The task is to find the biaxial strain in the (010) plane at which SiGeN2O (P2_1) has a mean nearest-neighbour distance of 1.7013 Å, within 0.0005 Å. The runs use PBEsol in VASP. The calculations can be done at -1.5, -0.75, 0, +0.75 and +1.5 % and at no other setting.

First run: 0 %, giving 1.6987 Å.

Because stretching a crystal usually moves its atoms apart and the current value is too low, the next setting to try is +0.75 %. This yields 1.7011 Å.

This lies within the tolerance. The search ends.